The task is to find the strain along a shortest lattice vector under uniaxial stress that brings the minimum direct gap of BiIO (single layer) to 2.00 eV. A deviation of up to 0.02 eV is accepted. We use RPBE in GPAW 26.7.0. The geometries come from an earlier relaxation with LDA. Only the settings 0, +1, +2 and +3 % are available for runs.

At 0 %, the first run yields 2.21 eV.

The search started from an extreme setting. That run gave a value that was too high. All remaining settings therefore lie on one side. The next choice was +2 %, which gave 2.00 eV. This is close enough to the target of 2.00 eV. The search stops here.